At which biaxial strain in the (110) plane does the in-plane stress of AlCuS2 (I-42d) reach -5.01 GPa, within 0.50 GPa? Calculations with HSE06 in the unnamed code can answer this. Runs were possible at a fixed set of settings only. These were -3, -1.5, +1.5 and +3 %.

The search begins at +1.5 %, with a result of 2.22 GPa.

It is known that more stretching needs more tensile stress. With the value too high, the search turns to -1.5 %. The result there is -2.32 GPa.

A linear estimate puts the target at roughly -3.3 %. We try -3 %, the nearest setting, and get -4.69 GPa.

The value is within the tolerance. No further runs are needed.